To find which of 11 crystals of space group R3 reached an electronic permittivity of 4.02, within 0.09, candidates were calculated singly with r2SCAN in the unnamed plane-wave code.

Below are the candidates together with their band gap, as found in earlier calculations.

```
candidate   band gap (eV)
NaZr2BiO6            3.71
Sc3GaIn2N6           1.99
YIn3O6               2.60
SiBPN4               4.79
Y3AlO6               5.25
Mg2TiSnO6            3.73
GaIn3O6              2.05
NaTi2BiO6            3.09
Sc2AlInO6            4.54
YAl3O6               5.89
LiTa2AgO6            2.79
```

Previous calculations on crystals of space group R3 had shown a tendency for the electronic permittivity to be lower when the band gap was larger. That tendency guided which candidate came next.

The first candidate was Y3AlO6, with an electronic permittivity of 3.86. That was too low, so the next candidate had a smaller band gap: SiBPN4, with 4.79 eV. It gave 3.56. The value for SiBPN4 ended up further from the target, so the band gap evidently did not settle everything. The search proceeded. With the result too low, the next pick was Mg2TiSnO6, whose band gap was smaller at 3.73 eV. It gave 4.04. With that result, the search had found its crystal after three runs.